This section describes a search among 10 crystals that contain fluorine for one whose band gap equals 2.1 eV, within 0.2 eV. Each candidate is calculated individually with LDA in the unnamed code. Each candidate is listed below together with its mean atomic mass, which is already known.

<table>
<tr><th>candidate</th><th>mean atomic mass (u)</th></tr>
<tr><td>CsCdF3 (cubic perovskite)</td><td>60</td></tr>
<tr><td>ScOF (P2_1/c)</td><td>27</td></tr>
<tr><td>MgF2 (Pa-3)</td><td>21</td></tr>
<tr><td>RbCdF3 (cubic perovskite)</td><td>51</td></tr>
<tr><td>BaMgSbF (P4/nmm)</td><td>76</td></tr>
<tr><td>Hg3S2F2 (I2_13)</td><td>101</td></tr>
<tr><td>TlF (Pbcm)</td><td>112</td></tr>
<tr><td>TaO2F (P4_2/mmc)</td><td>58</td></tr>
<tr><td>KF (rock salt)</td><td>29</td></tr>
<tr><td>KNiF3 (cubic perovskite)</td><td>31</td></tr>
</table>

In earlier results for crystals that contain fluorine, those with a higher mean atomic mass have mostly shown a smaller band gap. The search makes use of this relation when selecting candidates.

The search begins with RbCdF3. Its band gap is calculated to be 3.0 eV.

The target has been exceeded, which calls for a higher mean atomic mass. The next candidate is TaO2F, with 58 u, and the result is 2.1 eV.

This is the crystal that was sought, and the search concludes here.